**Which share of O replaced by P gives BaZrO3 (cubic perovskite) the distance to the site's neighbours we want**

So for BaZrO3 (cubic perovskite), we're looking for the share of O replaced by P where the distance to the site's neighbours comes out at 2.1189 Å, within 0.0300 Å. The runs are r2SCAN, done in the unnamed plane-wave code. Runs are possible at 0, 4.17, 8.33 and 16.67 %. That's the full list.

Start with 4.17 %. It comes out at 2.4398 Å. That's too high. One run doesn't tell us which way to go. So we try 16.67 % next. It gives 2.6060 Å. The value went the wrong way. So we switch sides and run 0 %. That comes out at 2.1025 Å. That is inside the tolerance. We end the search after three runs.